# Search for a target maximum zone-centre phonon frequency without LO shift among crystals of four elements

This section searches 13 crystals of four elements for a maximum zone-centre phonon frequency without LO shift of 1020.10 cm⁻¹, with a tolerance of 20.00 cm⁻¹. The maximum zone-centre phonon frequency without LO shift of each candidate is computed in turn with SevenNet 0.13.0 at the SevenNet-0+D3(BJ) level.

The following table gives the mean nearest-neighbour distance of every candidate. These values come from earlier calculations.

```
candidate,mean nearest-neighbour distance (Å)
Hf2SiSnO8 (Imm2),1.9155
LiZr2BiO6 (P4/mmm),2.2210
GaInBi2O6 (P-6m2),2.1069
Zr2HfSiO8 (Immm),1.9230
Zr2SiSnO8 (Imm2),1.9231
GaIn6As6P (Imm2),2.5870
KScZr2O6 (Amm2),2.1131
Sr2HfSnO6 (I4/m),2.1775
Sc2AsPO8 (I-4m2),1.7163
AlGaSbAs (Pmm2),2.5165
Sr2ScTaO6 (C2/m),2.1120
BaSc2ZrO6 (P4/mmm),2.1466
TiSnPb2O6 (P4/mmm),2.1500
```

For crystals of four elements, earlier results indicate that the maximum zone-centre phonon frequency without LO shift is mostly lower when the mean nearest-neighbour distance is larger. This rule guided the next choice.

AlGaSbAs is calculated first. Its maximum zone-centre phonon frequency without LO shift is 312.89 cm⁻¹.

The value is under the target. Next is Sc2AsPO8, whose mean nearest-neighbour distance is smaller, at 1.7163 Å. The result is 1008.69 cm⁻¹.

This crystal is therefore the one that was looked for.